Our goal is a band gap of 3.4 eV, within 0.1 eV, and the candidates are 9 crystals of space group Pm. Each is calculated separately with r2SCAN using GPAW. It should be kept in mind that the geometries come from a prior relaxation with PBE.

Below, the candidates are listed together with their mean atomic mass, which is already known.

```
candidate   mean atomic mass (u)
Hf4PtSi3                   124.2
In10SbAsP8                  79.6
GaTlTeS                    108.4
AlIn3Sb3As                 101.5
Ga4Sb2AsP                   78.5
Al10SbAsP8                  35.7
Al2GaInSb4                  90.7
Ga10SbAsP8                  57.1
GaAlN2                      31.2
```

Among crystals of space group Pm, a higher mean atomic mass has mostly gone together with a smaller band gap in earlier results, and the search uses this to decide which candidate to try. Taking Al2GaInSb4 first, we obtain 0.4 eV. Since the value lies below the target, we turn to a crystal with a lower mean atomic mass, namely Al10SbAsP8 with 35.7 u, and obtain 0.7 eV. That result is too low, so a crystal with a lower mean atomic mass comes next: GaAlN2, whose mean atomic mass is 31.2 u. It gives 3.4 eV. This crystal is therefore the one the search was looking for.